On the biaxial strain in the (001) plane required for a prescribed maximum atomic spin moment of MnS2 (Pnnm)

This study seeks the biaxial strain in the (001) plane that brings the maximum atomic spin moment of MnS2 (Pnnm) to 1.69 μB, within 0.04 μB, by means of PBE calculations with CP2K 2026.2. Calculations could be carried out only at 0, +1.5, +3 and +4.5 %.

An initial calculation at +3 % yields 1.92 μB.

The value lies above the target. To establish the direction of change, a second run at +1.5 % is made, giving 1.69 μB. This falls within the tolerance, and the search is accordingly concluded.